**Tuning the pressure to reach a chosen minimum direct gap in PtS (P4_2/mmc)**

The goal is a minimum direct gap of 0.598 eV for PtS (P4_2/mmc), within 0.006 eV. We look for the pressure that gives it. The runs use PBE in Elk 10.4.9. The atoms were not relaxed in these runs. That step had been done before, with PBEsol. Nothing between the listed points is computed. The available settings are 0, 2.5, 5, 7.5 and 10 GPa.

The first run is at 0 GPa. It gives 0.519 eV.

At the extreme setting used first, the computed value is too low. The remaining settings lie on a single side, and 5 GPa is taken next. It gives 0.596 eV.

That is close enough to the target. The search took two runs.